# The electronic permittivity across crystals that contain titanium and the search for a match

Our target is an electronic permittivity of 8.7, within 0.2, among 10 crystals that contain titanium. Candidates are calculated one at a time with r2SCAN+D3(BJ)-ATM in the unnamed code. The band gap of each candidate is known from earlier calculations and is listed below.

<table>
<tr><th>candidate</th><th>band gap (eV)</th></tr>
<tr><td>SrTiO3 (R-3)</td><td>4.144</td></tr>
<tr><td>Sr2TiO4 (I4/mmm)</td><td>2.437</td></tr>
<tr><td>ZrTi3N4O2 (Amm2)</td><td>1.061</td></tr>
<tr><td>TiSnO4 (I-4m2)</td><td>2.782</td></tr>
<tr><td>TiZnN2 (P3m1)</td><td>1.344</td></tr>
<tr><td>Zr2TiZn3N6 (P31m)</td><td>2.049</td></tr>
<tr><td>Ba2HfTiO6 (Fm-3m)</td><td>2.918</td></tr>
<tr><td>ZrTiO4 (I-4m2)</td><td>2.621</td></tr>
<tr><td>BaTiO3 (R3m)</td><td>2.804</td></tr>
<tr><td>SrTiO3 (P4mm)</td><td>2.286</td></tr>
</table>

For crystals that contain titanium, earlier results indicate that the electronic permittivity is mostly lower where the band gap is larger. We rely on this when choosing candidates.

1. For TiZnN2, the first candidate, we obtain 10.7.
2. To bring the result down, we pick a crystal with a larger band gap, namely SrTiO3 (P4mm) (2.286 eV), and obtain 5.6.
3. A linear estimate from the two latest results points to a band gap around 1.713 eV, and Zr2TiZn3N6 (2.049 eV) is the nearest candidate still left. It gives 8.6.

This is within the tolerance of the target value, so this crystal is the one we were looking for, found after three runs.